Which of 12 crystals of space group R-3m that contain oxygen has a band gap of 0.4 eV, within 0.1 eV? We calculate the band gap for one candidate at a time, with LDA (VWN) in FLEUR. All calculations use structures relaxed with PBE. Known mean atomic masses of the candidates:

```
candidate   mean atomic mass (u)
LiCoO2                      24.5
LiGaO2                      27.2
KScO2                       29.0
AuSbO2                      87.7
HfTaO4                      70.6
Li2NbCo3O8                  29.4
AuAsO2                      76.0
InCuO2                      52.6
CoAgO2                      49.7
HfNbO4                      55.9
NiO                         37.3
Mg3ZnO4                     25.3
```

The choice is guided by earlier results for crystals of space group R-3m that contain oxygen: there, a higher mean atomic mass mostly means a smaller band gap. AuAsO2 comes first and gives 0.2 eV. The result is below the target, so the next candidate has a lower mean atomic mass. HfTaO4, at 70.6 u, gives 0.0 eV. The result for HfTaO4 runs against the rule of thumb, showing that mean atomic mass is not the only factor. We continue. Since the value is too low, we pick HfNbO4, whose mean atomic mass is lower at 55.9 u. The result is 0.0 eV. Too low. We move to a lower mean atomic mass and take CoAgO2 (49.7 u), which gives 0.0 eV. This is too low, so next is a crystal with a lower mean atomic mass: NiO, with 37.3 u. It gives 0.4 eV. The target of 0.4 eV is met, and the search ends with this crystal.